## Search among crystals that contain arsenic for a target effective hole mass

Among 13 crystals that contain arsenic, one with an effective hole mass of 0.40 mₑ (tolerance 0.04 mₑ) is sought. Candidates are calculated one by one using PBE in VASP.

The minimum direct gap of each candidate is known from earlier calculations and is listed below.

<table>
<tr><th>candidate</th><th>structure</th><th>minimum direct gap (eV)</th></tr>
<tr><td>Al4In3As3P4</td><td>R3m</td><td>0.8</td></tr>
<tr><td>AlGa2SbAs2</td><td>Cm</td><td>0.3</td></tr>
<tr><td>Al5Sb2As3</td><td>Imm2</td><td>0.8</td></tr>
<tr><td>Al5SbAs3P3</td><td>Cm</td><td>1.1</td></tr>
<tr><td>AgHgAsS3</td><td>Cc</td><td>1.3</td></tr>
<tr><td>Al5AsP4</td><td>Imm2</td><td>1.4</td></tr>
<tr><td>Ga6AsP5</td><td>P3m1</td><td>0.9</td></tr>
<tr><td>Al3In2As4P</td><td>Cm</td><td>0.8</td></tr>
<tr><td>Al4SbAs2P</td><td>P-42m</td><td>0.6</td></tr>
<tr><td>Au2SbAsO8</td><td>C2</td><td>1.9</td></tr>
<tr><td>Ba2NaLiAs2</td><td>P-62m</td><td>0.7</td></tr>
<tr><td>KAs4IO6</td><td>P6/mmm</td><td>2.8</td></tr>
<tr><td>Ga2AsP</td><td>Pmn2_1</td><td>0.8</td></tr>
</table>

Among crystals that contain arsenic, a larger minimum direct gap has mostly gone with a larger effective hole mass in earlier results, and the search uses this to choose the next candidate.

Run 1: Au2SbAsO8, 2.00 mₑ.

The value exceeds the target. Next is AlGa2SbAs2, which has a smaller minimum direct gap (0.3 eV). Result: 0.07 mₑ.

Linear estimate from the last two points: minimum direct gap about 0.6 eV. The closest remaining candidate is Al4SbAs2P, at 0.6 eV, which yields 0.22 mₑ.

A straight line through the last two results puts the target at a minimum direct gap of about 1.0 eV. Of the remaining candidates, Ga6AsP5 (0.9 eV) is nearest. It gives 0.22 mₑ.

The value falls short of the target. Next is Al5SbAs3P3, which has a larger minimum direct gap (1.1 eV). Result: 0.40 mₑ.

The search ends here with this crystal. Total: five runs.